Surface energy of Ti3CN2 (Immm) as a function of thickness of a film with (001) faces: locating a target value

For Ti3CN2 (Immm), the thickness of a film with (001) faces is sought at which the surface energy equals 3.083 J/m² within 0.010 J/m². The search uses PET-OMAD-S as implemented in UPET. It should be borne in mind that the workflow permits runs at 4.5, 9, 13.5 and 18 Å alone.

The search begins at 13.5 Å, where the value is 2.819 J/m². Since the result falls short of the target and one run alone cannot indicate the direction, a second run at 9 Å is made. This gives 2.830 J/m². Continuing in the same direction, since the last step did not go far enough, a run at 4.5 Å gives 3.084 J/m². That lies within tolerance of the target of 3.083 J/m², and the search stops after three runs.